To find the thickness of a film with (11-20) faces at which AlInSbAs (P3m1) has an ionisation energy of 5.059 eV (within 0.010 eV), I ran a series of vdW-DF-C09 calculations in SIESTA. The crystal structures had been relaxed with PBE before these calculations. The available settings are limited to 6.6, 10.9, 15.3 and 19.7 Å, so the answer has to be taken from among these.

At 19.7 Å, the calculation gives 4.769 eV.

Since the starting point was an extreme setting and the result was too low, the search can only move in one direction. The next candidate is 15.3 Å, and it yields 4.829 eV.

The last step went the right way but not far enough, so the next run was at 10.9 Å, further on. It gave 4.946 eV.

The direction was correct but the step too short, so I went on to 6.6 Å, which gave 5.058 eV.

The result is within the tolerance, which ends the search after four runs.